Here, 14 films with (100) faces that contain sulfur are candidates. One of them should have a surface energy of 0.796 J/m², within 0.020 J/m². The candidates are calculated one by one with PET-OMAD-S, using UPET. Earlier calculations give the following values of mean nearest-neighbour distance for the candidates.

| candidate | crystal structure | film | mean nearest-neighbour distance (Å) |
|---|---|---|---|
| CoMo2S4(100) | C2/m | 16.9 Å | 2.27 |
| Cd5Se2S3(100) | I-4m2 | 6.3 Å | 2.51 |
| Pb5TeSe2S2(100) | I4mm | 8.6 Å | 2.83 |
| Zn4CdS5(100) | I-4m2 | 5.9 Å | 2.30 |
| PdS2(100) | Pbca | 8.3 Å | 2.14 |
| Zn3TeSeS(100) | Imm2 | 4.0 Å | 2.34 |
| Pb5SeS4(100) | I4/mmm | 4.2 Å | 2.73 |
| Zn5TeSe2S2(100) | Imm2 | 4.0 Å | 2.32 |
| ZnCd4Se2S3(100) | Imm2 | 6.2 Å | 2.43 |
| MgCd4Se4S(100) | Imm2 | 4.3 Å | 2.51 |
| CdHg2Se2S(100) | Cmc2_1 | 6.4 Å | 2.55 |
| GePbSeS(100) | Pmn2_1 | 8.0 Å | 2.58 |
| Pb7SeS6(100) | C2/m | 8.6 Å | 2.72 |
| Hg5Te4S(100) | Imm2 | 4.5 Å | 2.64 |

The choice is guided by earlier results for films with (100) faces that contain sulfur. In these, a larger mean nearest-neighbour distance mostly went with a lower surface energy.

1. The search begins with Zn3TeSeS(100). It gives 0.308 J/m².
2. The result is too low. A smaller mean nearest-neighbour distance is therefore sought. PdS2(100) is chosen (2.14 Å), and it gives 0.808 J/m².

With this crystal, the search is complete after two runs.